**Adjusting biaxial strain in the (0001) plane to reach a target band gap in MgZnSe2 (P3m1)**

Calculations with PBE in GPAW 26.7.0 are used to find at which biaxial strain in the (0001) plane the band gap of MgZnSe2 (P3m1) equals 1.493 eV, within 0.010 eV. Calculations are available only at 0, +0.8, +1.6 and +2.4 %.

The first run, at 0 %, gives 1.536 eV.

At the first setting, which lies at the edge of the range, the value was too high. The search continues on the only side left, with +0.8 %, and the result is 1.500 eV. The result is within the tolerance, and with that the search is complete after two runs.